The formation energy of crystals of space group R-3m compared with a target value

Which of 12 crystals of space group R-3m has a formation energy of -1.771 eV/atom, within 0.080 eV/atom? The formation energy is calculated for one candidate at a time, with r2SCAN in VASP 6.6.1. Known values of the mean atomic mass for the candidates are given in the following table.

```
candidate,mean atomic mass (u)
CdHg4Te4Se,150.4
MoGeO2,50.1
NaPb,115.1
Hf8C5,114.5
La4HfTi3O14,50.1
BaGe3,88.8
Y4Zn2CuIr,92.8
KGaO2,35.2
ZnPtO2,73.1
MgCdO2,42.2
Li4ZnP2,22.2
Sc4Al3N7,25.6
```

For crystals of space group R-3m, earlier results indicate that the mean atomic mass and the formation energy mostly rise together. Candidates were therefore chosen on this basis.

For the first candidate, Y4Zn2CuIr, a value of -0.524 eV/atom is found.

The last value lies above the target. Moving to a lower mean atomic mass, MoGeO2 (50.1 u) is calculated, and -1.313 eV/atom is obtained.

The straight line through the two latest results indicates a mean atomic mass of about 25.3 u. Among those left, Sc4Al3N7, at 25.6 u, is nearest. It yields -1.817 eV/atom.

The target -1.771 eV/atom is thereby met, so this crystal was taken as the one looked for.